**Search for a target elastic constant C11 among crystals of space group P-62m**

The aim is to find, among 10 crystals of space group P-62m, one with an elastic constant C11 of 513.81 GPa within 20.00 GPa. Candidates are calculated one after the other with PET-MAD-S 1.6 in UPET.

Values of the volume per atom for all candidates were available from earlier calculations and are collected below.

```
candidate,volume per atom (Å³)
TaN,11.5
Y3CF5,14.4
TaNb4VN6,10.6
Zr3VRu3Si2,16.2
Ta2WN3,11.2
TaP,18.0
YAgSi,20.1
Rb5AgSe3,40.8
TaAs,20.1
ScTi5,18.6
```

The choice is guided by earlier results for crystals of space group P-62m, in which a larger volume per atom mostly coincides with a lower elastic constant C11.

The first candidate is TaAs, with an elastic constant C11 of 142.20 GPa. This is too low, so a crystal with a smaller volume per atom is next: TaNb4VN6, with a volume per atom of 10.6 Å³. It gives 515.00 GPa. The crystal matches the target value 513.81 GPa within the tolerance, which ends the search.